Goal: among 10 crystals of four elements, find one with a minimum direct gap of 3.6 eV within 0.1 eV. Each candidate is calculated in turn with r2SCAN+D3(BJ) using the unnamed plane-wave code. Listed below is the volume per atom for each candidate, taken from earlier calculations.

```json
[
  {"candidate": "KHf2BiO6 (C2/m)", "volume per atom (Å³)": 17.930},
  {"candidate": "PtSnSe2S2 (P2/m)", "volume per atom (Å³)": 22.567},
  {"candidate": "ScGaIn2O6 (R3)", "volume per atom (Å³)": 11.570},
  {"candidate": "Al2Ga2SnO8 (C2/m)", "volume per atom (Å³)": 11.044},
  {"candidate": "CuSeCN (P6_3mc)", "volume per atom (Å³)": 19.145},
  {"candidate": "Y2ScAlO6 (P-6m2)", "volume per atom (Å³)": 12.555},
  {"candidate": "In4TeSeS2 (P3m1)", "volume per atom (Å³)": 29.397},
  {"candidate": "ScZrTaO6 (P4_2nm)", "volume per atom (Å³)": 12.098},
  {"candidate": "AlGa2BAs4 (Pmm2)", "volume per atom (Å³)": 24.032},
  {"candidate": "Ba2TiSiO6 (Fm-3m)", "volume per atom (Å³)": 11.621}
]
```

Among crystals of four elements, earlier results show that a larger volume per atom mostly goes with a smaller minimum direct gap, and the choice follows this.

With Al2Ga2SnO8 as the starting point, the result is 3.8 eV. Since the result exceeds the target, ScZrTaO6 follows, with a larger volume per atom of 12.098 Å³, and yields 3.9 eV. Against expectation, ScZrTaO6 lands further from the target. Clearly volume per atom alone does not decide, and the search continues. With the value too high, Y2ScAlO6 is tried next for its larger volume per atom of 12.555 Å³. Result: 3.6 eV. This is the crystal that was looked for. It meets 3.6 eV, and the search needed three runs.